Crystals of space group P-3m1: looking for a chosen formation energy

I look for a formation energy of -0.70 eV/atom, within 0.06 eV/atom, among 14 crystals of space group P-3m1. The calculations are done with vdW-DF-C09 in SIESTA 5.4.2, one crystal at a time. Here is the mean nearest-neighbour distance of each candidate, as found in earlier calculations.

| candidate | mean nearest-neighbour distance (Å) |
|---|---|
| Ga2Ge2S5 | 2.532 |
| ZnNiBi2 | 2.658 |
| GaInCu2O4 | 1.911 |
| NbSn3S8 | 2.539 |
| AlWN2 | 2.068 |
| BiSe | 2.954 |
| Hf2CN4 | 1.726 |
| CdAg2S2 | 2.647 |
| Pb3Te2Se | 3.164 |
| NiAuBi2 | 2.740 |
| GaSbBr | 2.851 |
| Cd3Te2Se | 2.931 |
| LiMo3Te6 | 2.767 |
| NiAg2PdSn4 | 2.681 |

Earlier results for crystals of space group P-3m1 show that those with a larger mean nearest-neighbour distance mostly have a higher formation energy. I use this to guide my choice. My first choice is CdAg2S2, with a result of -0.36 eV/atom. Since the value lies above the target, I choose a crystal with a smaller mean nearest-neighbour distance. This is Ga2Ge2S5 (2.532 Å), which gives -0.70 eV/atom. The result lies within the tolerance of the target, which makes this the crystal I wanted.